## Finding the strain along [001] under uniaxial stress at which BeGeP2 (I-42d) reaches a target uniaxial stress

Calculations with SCAN in GPAW are used to find the strain along [001] under uniaxial stress that brings the uniaxial stress of BeGeP2 (I-42d) to 4.45 GPa, within 0.40 GPa. Calculations can be done at -3, -1.5, +1.5 and +3 % and at no other setting.

The search begins at +1.5 %, with a result of 2.09 GPa. It is known that more stretching needs more tensile stress. With the current value too low, the search continues at +3 %, which yields 4.23 GPa. The result lies close enough to 4.45 GPa, so the search stops after two runs.